Which of 12 crystals of space group I4/mmm that contain platinum has a density of states near the Fermi level of 1.25 states/eV per atom, within 0.03 states/eV per atom? We calculate the density of states near the Fermi level with PBEsol in GPAW 26.7.0, one candidate at a time.

The table below gives the mean nearest-neighbour distance for each candidate, taken from earlier calculations.

| candidate | mean nearest-neighbour distance (Å) |
|---|---|
| PtBi2 | 2.9560 |
| Fe2NiPt5 | 2.6896 |
| MnFe2Pt | 2.5417 |
| VPt3 | 2.7170 |
| Cu2Pt | 2.5175 |
| CoPt2Si6 | 2.3996 |
| Fe2NiPt | 2.5740 |
| Pt2Si | 2.4673 |
| BaPt2B2 | 2.4092 |
| AlPt2 | 2.5904 |
| CuPt3 | 2.7203 |
| LaPt2B2C | 1.9525 |

Among crystals of space group I4/mmm that contain platinum, a larger mean nearest-neighbour distance has mostly gone with a higher density of states near the Fermi level in earlier results. This guides which candidate to try next.

The search begins with Fe2NiPt5, for which the density of states near the Fermi level is 1.05 states/eV per atom. The result lies below the target, so we pick CuPt3, whose mean nearest-neighbour distance of 2.7203 Å is larger. Its result is 1.25 states/eV per atom. That is within the tolerance, so the search ends with this crystal.